## Screening crystals that contain selenium by minimum direct gap

The task: find one of 11 crystals that contain selenium whose minimum direct gap is 2.47 eV, within 0.06 eV. We calculate candidates one by one with LDA in SIESTA 5.4.2.

Here is the formation energy of each candidate, as known from earlier calculations.

| candidate | formation energy (eV/atom) |
|---|---|
| Y2SeO2 (I4/mmm) | -3.46 |
| Mg2Zn4Se5S (P3m1) | -0.82 |
| ScAlGa2Se6 (R3) | -0.87 |
| MgCdTeSe (Pmm2) | -0.72 |
| MgCd2Se3 (P3m1) | -0.73 |
| MgCdSeS (P3m1) | -0.99 |
| Na2Li2SeS (R3m) | -1.26 |
| Zn4CdSe2S3 (R3m) | -0.70 |
| Mg3Zn3TeSe3S2 (P31m) | -0.92 |
| ScGe2SbSe5 (P3m1) | -0.68 |
| WSeS (P3m1) | -0.86 |

Earlier data on crystals that contain selenium show a trend. Those with a higher formation energy mostly have a smaller minimum direct gap. We let this trend guide the search.

Candidate one is MgCd2Se3. The calculation gives 1.04 eV. The value falls short. We choose Y2SeO2, whose formation energy of -3.46 eV/atom is lower. The calculation yields 2.46 eV. That matches the target of 2.47 eV, and we stop here after two runs.